The question was which of 13 crystals that contain copper had a longitudinal speed of sound of 4.4 km/s, within 0.1 km/s. The longitudinal speed of sound was calculated with PET-OMat-S in UPET, one candidate at a time. The values of the mean atomic mass, known in advance for each candidate, are collected below.

| candidate | structure | mean atomic mass (u) |
|---|---|---|
| CuAg2Ir3 | P3m1 | 143 |
| HfVCu2O4 | P4/mmm | 53 |
| CdCuAgSnSe4 | I-4 | 90 |
| NiCu5Sn2 | Pmm2 | 77 |
| CoNiCu2 | P4mm | 61 |
| Al5Cu2Ru3 | P2/m | 57 |
| Al3Cu12Sn | P-6m2 | 60 |
| TaCu5 | C2/m | 83 |
| Ba2CuAuAs2 | P-6m2 | 114 |
| BaCuGe3 | I4mm | 84 |
| Mg3Cu3Bi4 | P-43m | 110 |
| ZnCuS2 | P-4m2 | 48 |
| Co5CuPt2 | P3m1 | 94 |

The selection was guided by earlier results for crystals that contain copper, in which the longitudinal speed of sound was mostly lower where the mean atomic mass was higher. The first crystal calculated was CdCuAgSnSe4. Its longitudinal speed of sound came out at 3.6 km/s. This was too low, so a crystal with a lower mean atomic mass was taken next: CoNiCu2, whose mean atomic mass was 61 u. It gave 5.4 km/s. A straight line through the last two results put the target at a mean atomic mass of about 77 u. Of the candidates left, NiCu5Sn2 came nearest, at 77 u, and it gave 4.3 km/s. This crystal was therefore the one sought, and the search ended after three runs.